I looked for a crystal among 11 crystals that contain germanium with an elastic constant C11 of 394 GPa, within 10 GPa, calculating the elastic constant C11 for one candidate at a time with SevenNet-0 in SevenNet. Earlier calculations provide the formation energy for each candidate, as listed in the following table.

```
candidate	formation energy (eV/atom)
ZnGeAsP (R3m)	-0.12
Mg2Ge (antifluorite)	-0.28
Si14GeSn (R3)	0.21
ZrHfGe2O8 (I-4m2)	-2.57
Hf2SiGeO8 (I-4)	-2.89
Sc2GeTe4 (I-4m2)	-0.85
Ba3Cu3SiGe2 (R32)	-0.37
Mn2Al2SiGe (P4/nmm)	-0.30
SiGe3 (P-4m2)	-0.01
Ge9Pb (R3m)	0.07
CoPdGe (P4/nmm)	-0.42
```

For crystals that contain germanium, earlier calculations show that the elastic constant C11 mostly falls as the formation energy rises: a higher formation energy usually comes with a lower elastic constant C11. This guided my choice.

Starting with Mg2Ge, I obtain 76 GPa. To raise the result, I turned to Hf2SiGeO8, which has a lower formation energy of -2.89 eV/atom. Its result is 399 GPa. The search therefore ends here, with this crystal as the one sought.